At which share of O replaced by Se does the volume per atom of Cu2O (Pn-3m) come to 14.640 Å³, within 0.400 Å³? We answer this with PBEsol calculations in the unnamed plane-wave code. Calculations are only available at the following settings: 0, 25, 50 and 75 %.

The first run, at 0 %, gives 12.545 Å³. A first run at the outermost setting gave a value that was too low. The only way to go from there is toward the other end, so we tried 50 % next and got 16.924 Å³. A linear estimate based on the last two runs gives about 24 %. The closest available choice is 25 %, which yields 14.896 Å³. We have our answer: 25 %, with a result of 14.896 Å³. That took three runs.